The aim is to identify, among 9 crystals of three elements, one with a volume per atom of 12.256 Å³ within 0.200 Å³, and to this end the candidates are calculated one at a time with PBE in the unnamed code. The table below lists the candidates together with their mean atomic mass, which is already known.

```
candidate  structure  mean atomic mass (u)
NaNbO3           R3c                 32.78
Ga2PN          P-4m2                 46.11
Cd2HgS3       Cmc2_1                 86.93
In3B2N5          R3m                 43.61
ZnCd2Pd         Pmm2                 99.16
ZrHfO4        I4_1md                 55.62
TaW3O8          P2/m                 71.71
MgCo2O3         P3m1                 31.69
Ga2AsN           R3m                 57.09
```

Among crystals of three elements, a higher mean atomic mass has mostly gone together with a larger volume per atom in earlier results, which provides a guide for the search. Starting with Ga2AsN, the calculation gives a volume per atom of 17.382 Å³. Because the value exceeds the target, MgCo2O3 is tried next, since its mean atomic mass of 31.69 u is lower. It returns 11.791 Å³. A linear estimate from the two latest results gives a mean atomic mass of about 33.80 u for the target, and NaNbO3, which at 32.78 u comes nearest among the remaining crystals, gives 12.361 Å³. It follows that this is the crystal being looked for, found after three runs.